## Screening of crystals of space group R3 for a target minimum direct gap

Of 15 crystals of space group R3, one is sought whose minimum direct gap comes to 4.526 eV, within 0.100 eV. Each candidate is calculated in turn with HSE06 in VASP. All structures come from an earlier relaxation with PBE.

The mean atomic mass of the candidates, known in advance, is listed below.

```
candidate   mean atomic mass (u)
HfZnCdGeO6                 52.49
Li2NbSbO6                  32.45
HfMn2SnO6                  50.31
CaSc2TiO6                  27.39
CaSc2ZrO6                  31.72
Mg2TiSiO6                  22.06
LuAl2GaO6                  39.47
MgCdGe2O6                  37.80
Na3TaH6O7                  21.64
Mg2GeSnO6                  33.59
AlIn3O6                    46.74
Hf2AgSbO6                  68.26
Sc3GaIn2N6                 43.19
ZnCdGe2O6                  41.90
CaSc2HfO6                  40.45
```

Among crystals of space group R3, a higher mean atomic mass has mostly gone with a smaller minimum direct gap in earlier results, and the search uses this as a guide.

For the first candidate, HfZnCdGeO6, the minimum direct gap comes out as 4.031 eV.

To raise the result, a crystal with a lower mean atomic mass is taken: AlIn3O6 (46.74 u). Its result is 3.193 eV.

The result for AlIn3O6 moved away from the target, against the rule of thumb, so the mean atomic mass is not all that counts. Since the value lies below the target, Li2NbSbO6 is chosen next for its lower mean atomic mass of 32.45 u. It yields 4.467 eV.

Its result meets the target of 4.526 eV within the tolerance, and the search among the crystals ends.